The question addressed is which of 13 crystals that contain indium has a minimum direct gap of 6.032 eV, within 0.200 eV. The minimum direct gap is calculated one candidate at a time with PBE0 in VASP 6.6.1. Relaxation of the crystal structures was carried out earlier with PBEsol. For all candidates, the mean atomic mass is known in advance. The values are given in the following table.

```
candidate            mean atomic mass (u)
In2CuSbS2 (I-4m2)                    79.8
Sr2VInO6 (Fm-3m)                     43.7
InCuSe2 (I-42d)                      84.1
GaInSb2 (P3m1)                      107.0
YInN2 (P-4m2)                        57.9
GaIn2AsP2 (P3m1)                     72.7
YSc2InN4 (I-4m2)                     43.7
Al3Ga2In2P7 (I-4m2)                  47.6
AlGa4In2P7 (Imm2)                    53.7
GaInB2N4 (Cm)                        32.8
Al2In4Sb3P3 (P3m1)                   81.0
Sr2NbInO6 (Fm-3m)                    47.9
ScInSi2O7 (C2)                       29.8
```

Among crystals that contain indium, a higher mean atomic mass has mostly been found together with a smaller minimum direct gap in earlier results. The choice of the next candidate is guided by this.

1. A first calculation was made for GaInSb2, giving 0.694 eV.
2. To bring the result up, a candidate with a lower mean atomic mass is needed. The next calculation is for Sr2VInO6, with a mean atomic mass of 43.7 u, and gives 3.920 eV.
3. The value is too low. The search moves to a lower mean atomic mass. For ScInSi2O7, with 29.8 u, the result is 6.216 eV.

This is the crystal that was looked for, and no further candidates are examined. In total, three runs were required.